Calculations with PBE in SIESTA are used to find at which biaxial strain in the (001) plane the density of ReWO6 (P4/mmm) comes to 7.103 g/cm³, within 0.010 g/cm³. Runs are possible only at -0.75, 0, +0.75 and +1.5 %.

We start at 0 %. The result is 7.004 g/cm³. The value so far is too low. Since stretching a crystal usually lowers its density, the next setting is -0.75 %. It gives 7.103 g/cm³. That is close enough to 7.103 g/cm³. No further runs are needed.